# Point defects in crystals that contain niobium screened by defect formation energy

Of 14 point defects in crystals that contain niobium, one with a defect formation energy of 3.585 eV, within 0.200 eV, is sought. Each candidate is calculated in turn with PBEsol in Quantum ESPRESSO. Maximum shift of a host atom of the candidates, from earlier calculations:

```
candidate	crystal structure	defect	max. shift of a host atom (Å)
TaNb2VO8	Cmm2	O vacancy (site 2 of 4), cell of 23 atoms	0.222
Ta5NbN6	P-6	Ta vacancy (site 3 of 4), cell of 35 atoms	0.103
ZrNbO4	P-4m2	O vacancy (4-fold site), −2.4% biaxial strain in the (001) plane, cell of 23 atoms	0.405
ScNbO4	P2/c	Sc-on-Nb antisite, cell of 24 atoms	0.125
Ti3NbO8	Pmm2	O vacancy (site 6 of 6), cell of 23 atoms	0.154
TaNbAl6	C2/m	Al vacancy (next to 8 Al, 2 Nb and 2 Ta), cell of 23 atoms	0.067
NbGe2	P6_222	Nb-on-Ge antisite, cell of 27 atoms	0.102
NbSi2	P6_222	H interstitial, cell of 28 atoms	0.141
NbGaO4	Pmc2_1	O vacancy (site 2 of 4), cell of 23 atoms	0.303
Li7NbO6	R3	Nb interstitial, cell of 29 atoms	0.564
ZrNb3C2N2	P3m1	C vacancy (next to 3 Nb and 3 Zr), cell of 31 atoms	0.062
TaNb3Al4O16	Immm	Al vacancy (site 2 of 2), cell of 23 atoms	0.330
Nb3Pt	Pm-3n	Nb vacancy, cell of 31 atoms	0.105
NbCu3Se2S2	Cmm2	Cu vacancy (site 2 of 2), cell of 31 atoms	0.086
```

Trend for point defects in crystals that contain niobium from earlier results: larger maximum shift of a host atom, mostly higher defect formation energy. The candidates are chosen accordingly.

First candidate: the O vacancy in ZrNbO4, with a defect formation energy of 4.221 eV. Since the last result is too high, the next candidate has a smaller maximum shift of a host atom: the Al vacancy in TaNb3Al4O16, at 0.330 Å, giving 12.259 eV. With the Al vacancy in TaNb3Al4O16, the result moved away from the target. The rule of thumb fails here, so maximum shift of a host atom is not the only factor. The search continues. Since the last result is too high, the next candidate has a smaller maximum shift of a host atom: the C vacancy in ZrNb3C2N2, at 0.062 Å, giving 1.462 eV. A straight line through the last two results puts the target at a maximum shift of a host atom of about 0.115 Å. Nearest among those left: the Sc-on-Nb antisite in ScNbO4 (0.125 Å), which gives 3.519 eV. This meets the target of 3.585 eV, so the search ends with this crystal.